Target density of states near the Fermi level: a search through crystals of space group R3m that contain carbon

The question was which of 13 crystals of space group R3m that contain carbon came to a density of states near the Fermi level of 0.309 states/eV per atom, within 0.020 states/eV per atom. Candidates were calculated one after the other with rev-vdW-DF2 in VASP.

Earlier calculations had given the mean nearest-neighbour distance for every candidate. These values are listed below.

| candidate | mean nearest-neighbour distance (Å) |
|---|---|
| TaSiC2 | 1.776 |
| Si3C2 | 1.926 |
| GePbC2 | 2.062 |
| NbSi4Ge4C | 2.271 |
| TiVCN | 2.084 |
| HfSi4Ge4C | 2.267 |
| SiSnC2 | 1.823 |
| Ge2C3 | 1.807 |
| VGeSnC | 2.190 |
| Si3Sn2C5 | 1.873 |
| V2GaC | 2.182 |
| GeSn4C3 | 2.257 |
| Si4Ge3SnC2 | 2.153 |

Previous results for crystals of space group R3m that contain carbon had shown that the density of states near the Fermi level was mostly higher where the mean nearest-neighbour distance was larger. This was used to pick candidates.

Started with SiSnC2, which gave 0.101 states/eV per atom.

The last result was below the target. Next was GePbC2, chosen for its larger mean nearest-neighbour distance of 2.062 Å, and it gave 0.376 states/eV per atom.

The last result was above the target. Next was Si3C2, chosen for its smaller mean nearest-neighbour distance of 1.926 Å, and it gave 0.156 states/eV per atom.

The search ended without a match. The results so far and the rule guiding the search indicated that the wanted crystal should have a mean nearest-neighbour distance between 1.926 Å and 2.062 Å, but none of the untried candidates fell in that range. The closest result was that of GePbC2, at 0.376 states/eV per atom.